Crystals that contain caesium: screening by minimum direct gap

The question considered here is which of 9 crystals that contain caesium has a minimum direct gap of 5.29 eV, within 0.10 eV. The minimum direct gap is calculated for one candidate at a time with HSE06@PBE in GPAW. All structures used here were first relaxed with PBE.

The following table gives the mean atomic mass of every candidate, which is available beforehand:

```
candidate            mean atomic mass (u)
Cs2SnBr6 (Fm-3m)                    95.99
CsAgO (I4/mmm)                      85.59
CsRb3H2Br2 (I4/mmm)                 68.89
Cs3SbAsBr9 (P3m1)                   93.90
CsRbGeF6 (P3m1)                     45.00
CsAu3SbCl (P3m1)                   146.84
CsLiTeO4 (I-4)                      47.35
CsPbF3 (Amm2)                       79.42
CsPbCl3 (I4/mcm)                    89.29
```

The choice follows a trend seen in earlier results for crystals that contain caesium, in which a higher mean atomic mass mostly goes with a smaller minimum direct gap.

The search begins with Cs2SnBr6. Its minimum direct gap is calculated to be 2.48 eV.

Being too low, this result points to a crystal with a lower mean atomic mass. The choice falls on CsRbGeF6 (45.00 u), which yields 8.10 eV.

A straight line through the last two results places the target at a mean atomic mass of about 70.50 u. Of the remaining candidates, CsRb3H2Br2 comes nearest (68.89 u), and it gives 3.90 eV.

This is too low, so a crystal with a lower mean atomic mass is taken next: CsLiTeO4, whose mean atomic mass is 47.35 u. It gives 4.66 eV.

The search is concluded with a negative result. According to the results so far and the rule applied, the mean atomic mass of the sought crystal ought to lie in the interval from 45.00 u to 47.35 u. Every untried candidate lies outside it. The closest value recorded is 4.66 eV, for CsLiTeO4.